The density of AlAs (zinc blende) depends on the share of As replaced by P, and PBE runs in GPAW 26.7.0 are used to find where it reaches 3.30 g/cm³, within 0.06 g/cm³. Runs are available only at the following settings: 0, 25, 50, 75 and 100 %.

The search starts at 100 %, where the result is 2.30 g/cm³. With the first run at an end of the range and its value too low, only one direction is left to explore. The workflow continues with 50 %: 2.99 g/cm³.

A straight line through the last two runs reaches the target at about 28 %. The nearest available setting is 25 %, which gives 3.30 g/cm³. The run at 25 %, with 3.30 g/cm³, meets the target of 3.30 g/cm³. In total the search needed three runs.

For reference, the runs described above appear below in the order of execution.

```
share replaced (%),density (g/cm³)
100,2.30
50,2.99
25,3.30
```